For CaCuO2 (P4/mmm), we search for the pressure that gives a lattice parameter c of 2.92 Å within 0.01 Å. The runs use PET-OMAD-S in UPET. Calculations are available only at 0, 5, 10 and 20 GPa.

We start at 0 GPa. This gives 3.15 Å. The value so far is too high. Since pressure usually shortens the lattice parameters, the next run uses 10 GPa. It gives 3.01 Å. The last two runs suggest, by a straight line, about 16.4 GPa. The closest setting we can use is 20 GPa. It yields 2.92 Å. The target is reached within the tolerance. In total, three runs were made.